# A screen of crystals of space group P2_13 by degree of spin polarisation near the Fermi level

We looked among 8 crystals of space group P2_13 for one whose degree of spin polarisation near the Fermi level came to 37.05 %, within 1.00 %, calculating one candidate after another with PBEsol in VASP.

Before the search, the mean atomic mass was on hand for all candidates:

```
candidate  mean atomic mass (u)
MnSn                       86.8
CrGe                       62.3
MnPb                      131.1
FeSn                       87.3
GaFe                       62.8
AlFe                       41.4
MnGa                       62.3
FePb                      131.5
```

Among crystals of space group P2_13, a higher mean atomic mass had mostly gone together with a higher degree of spin polarisation near the Fermi level in earlier results. The search made use of this.

First came MnPb, and its degree of spin polarisation near the Fermi level turned out to be 47.43 %.

The value was too high, pointing to a lower mean atomic mass. The next candidate, FeSn with 87.3 u, gave 65.73 %.

FeSn went against the rule of thumb and moved the result away from the target. Other factors besides the mean atomic mass were at work, and the search continued. With the result too high, the next pick was AlFe, whose mean atomic mass was lower at 41.4 u. It gave 36.76 %.

With that result, the search had found its crystal after three runs.